The task is to pick from 17 crystals that contain tungsten one whose density is 17.41 g/cm³, to within 0.40 g/cm³. I run PET-MAD-S 1.6 calculations in UPET for one candidate after another.

The table lists the mean atomic mass, which I already have for all candidates.

| candidate | mean atomic mass (u) |
|---|---|
| GaW4S8 (F-43m) | 82 |
| WMo2N3 (P-3m1) | 70 |
| TaAl4W (P4/mmm) | 79 |
| TaW (CsCl type) | 182 |
| HfWS4 (Pc) | 82 |
| WMoO4 (P-42_1m) | 57 |
| WMo3 (P4/mmm) | 118 |
| W3GeO8 (Pmmm) | 63 |
| KWO3 (cubic perovskite) | 54 |
| CuWPb2Se6 (I4/m) | 114 |
| Ta3W2C5 (Immm) | 97 |
| W4MoN5 (Cm) | 90 |
| AlWN2 (R-3m) | 60 |
| TaNbW2O8 (Cmm2) | 64 |
| CsLiWO4 (I-4) | 55 |
| W2N (CdI2 type) | 127 |
| Li2HfWO6 (R3) | 47 |

Earlier results for crystals that contain tungsten show that those with a higher mean atomic mass mostly have a higher density. I use this to choose the next candidate.

1. I begin with WMo3 and get a density of 12.34 g/cm³.
2. The value is too low, so the next candidate is TaW, with a higher mean atomic mass of 182 u. It yields 17.97 g/cm³.
3. Too high. I move to a lower mean atomic mass and choose W2N (127 u), which gives 17.36 g/cm³.

With 17.36 g/cm³, W2N is close enough to 17.41 g/cm³. The search took three runs.